This search looks for the pressure at which InAu4Sb (F-43m) has a lattice parameter a of 7.744 Å, within 0.007 Å. Each run uses PBEsol in VASP. Runs are available only at 0, 2, 4, 6 and 8 GPa.

Run one is at 0 GPa and gives 7.822 Å.
So far the result is too high. Because pressure usually shortens the lattice parameters, the search moved to 4 GPa. That run gave 7.742 Å.
No further runs are needed. The tolerance is met.